Finding the biaxial strain in the (0001) plane that gives ScInO3 (R3c) a wanted volume per atom

Question: what biaxial strain in the (0001) plane gives ScInO3 (R3c) a volume per atom of 12.15 Å³, within 0.03 Å³? Runs at several settings with PET-OMAD-S in UPET answer it. Possible runs are restricted to the settings -4.5, -3, -1.5 and 0 %.

A first calculation at -3 % gives 11.84 Å³. The value so far is too low. Since stretching a crystal usually gives it more volume, the next setting should lie on the side that corrects this, so the next run uses -1.5 %. It gives 12.02 Å³.

A straight line through the last two runs reaches the target at about -0.4 %. The nearest available setting is 0 %, which gives 12.17 Å³. Since this lies within the tolerance, the setting is accepted and the search ends.